### Tuning the minimum optical phonon frequency of Zr2CN (P4/mmm) through the strain along [001] under uniaxial stress

To find the strain along [001] under uniaxial stress at which Zr2CN (P4/mmm) has a minimum optical phonon frequency of 221 cm⁻¹, within 1 cm⁻¹, a series of PBEsol calculations was run in the unnamed plane-wave code. Runs can be performed at -3, -1.5, 0, +1.5 and +3 %, and at no settings in between.

At 0 %, the first calculation gives a value of 216 cm⁻¹. To learn which way the value moves, a second run is made at −3 %, since the result so far is too low. This run gives 225 cm⁻¹. A straight line through the last two runs reaches the target at about −1.7 %. The nearest available setting is −1.5 %, which gives 220 cm⁻¹. This is within the tolerance of the target, so the search ends here.